Calculations with SevenNet-l3i5 in SevenNet 0.13.0, one candidate at a time, look for a density of 12.180 g/cm³ within 0.400 g/cm³ among 14 crystals of space group Pmmm.

Mean atomic mass, already known, for each candidate:

| candidate | mean atomic mass (u) |
|---|---|
| TaCoNiIr | 122.7 |
| InFe3CoIr3 | 114.7 |
| CoCuPt2 | 128.2 |
| Fe3CoNi8 | 58.0 |
| Zn4Cu2AuRh | 86.1 |
| HfSn3O8 | 55.2 |
| CoNiMo2 | 77.4 |
| In2Pt10TeC | 165.7 |
| HfTiO4 | 48.4 |
| AlCuAgPt | 98.4 |
| MnNi2Pt | 91.9 |
| Sn2Pb2N3F3 | 75.1 |
| BaSrCoNiO5 | 47.0 |
| InCuAgPt | 120.3 |

For crystals of space group Pmmm, earlier results link a higher mean atomic mass mostly to a higher density. The choice of candidates follows this.

Starting with InFe3CoIr3: density 13.681 g/cm³. The result is too high, which points to a lower mean atomic mass. The next candidate is therefore MnNi2Pt, with a mean atomic mass of 91.9 u, and it gives 12.182 g/cm³. Match found after two runs: this crystal meets 12.180 g/cm³ within tolerance.